### Search over strain along [1-100] under uniaxial stress for the transverse strain of MoP (P6_3/mmc)

Goal: find the strain along [1-100] under uniaxial stress at which the transverse strain of MoP (P6_3/mmc) reaches 0.35 %, within 0.07 %. Calculated with PBE in the unnamed code. Settings are limited to -3, -1.5, +1.5 and +3 %. Other values cannot be run.

At +3 % the value is -0.70 %. So far the value is too low. We know that a crystal that is stretched in one direction usually shrinks across it. That points to +1.5 %, which gives -0.36 %.

By a straight line through the last two points, the target lies at about -1.6 %. The run at -1.5 %, the closest setting available, gives 0.38 %. Close enough to 0.35 %. Search done after three runs.